Calculations with PBE in the unnamed plane-wave code were used to find the pressure that brings the change in volume per atom of TiWO5 (I4mm) to -6.52 % within 0.30 %. Within this data set, the setting takes the values 3, 6, 9 and 12 GPa only.

The initial calculation at 3 GPa yields -2.31 %. A value that is too high at the very end of the range leaves only the settings on one side to be tried, and the search accordingly moved to 9 GPa, where the result was -6.58 %. This is within the tolerance, and the search ends after two runs. An interpolation between the runs gives about 8.92 GPa as the setting for exactly -6.52 %.